Among 11 crystals of space group R3m that contain silicon, which has a longitudinal speed of sound of 5.65 km/s? We accept a deviation of 0.20 km/s. The longitudinal speed of sound comes from PET-OMat-S calculations in UPET, one candidate at a time. The volume per atom of every candidate is known from earlier calculations. The table lists them.

| candidate | volume per atom (Å³) |
|---|---|
| ZnSiAsP | 21.01 |
| Si7Sn3 | 24.71 |
| Si9Pb | 22.10 |
| CaLi4MgSi2 | 18.94 |
| VSi4C5 | 10.72 |
| NbSi4C5 | 11.26 |
| Si3Ge4Sn3 | 26.37 |
| TaSi4C5 | 11.24 |
| Ta2CoNiSi2 | 14.97 |
| MoSiC2 | 11.63 |
| HfWSiC | 14.34 |

Earlier results for crystals of space group R3m that contain silicon link the two properties: a larger volume per atom usually means a lower longitudinal speed of sound. We use this to choose.

Si9Pb is tried first. Its longitudinal speed of sound is 6.20 km/s.

That is too high. So we take a crystal with a larger volume per atom: Si7Sn3, at 24.71 Å³. It gives 5.63 km/s.

This crystal fits. No further candidate is needed.